At which biaxial strain in the (001) plane does the minimum direct gap of KTaO3 (cubic perovskite) reach 2.673 eV, within 0.004 eV? To answer this I ran calculations with WC in FLEUR MaX-R8.1. All structures had first been relaxed with PBEsol, and the calculations were made on those. Please keep in mind that the runs are restricted to -0.75, 0, +0.75 and +1.5 %.

The first run, at +0.75 %, gave 2.715 eV. The result is too high, but a single run cannot indicate the direction. A second run at +1.5 % gave 2.674 eV. With this result the target is met within the tolerance, after two runs.